For MgTe (wurtzite), we search for the share of Te replaced by S that gives an effective electron mass of 0.248 mₑ within 0.002 mₑ. The calculations use PBEsol in VASP. Calculations are possible at 0, 25, 50, 75 and 100 % and at no intermediate or further settings.

We start at 25 % and obtain 0.234 mₑ. The result falls short of the target, but one run alone does not indicate the direction. A second run at 0 % gives 0.166 mₑ. We reverse direction and run at 50 %, since the last step leads away from the target. This yields 0.236 mₑ.

The result approaches the target but does not reach it. A run further on, at 100 %, gives 0.253 mₑ. A straight line through the two latest results crosses the target near 85 %. We therefore calculate at 75 %, the nearest setting, and get 0.249 mₑ. This lies within the tolerance of the target, so the search ends.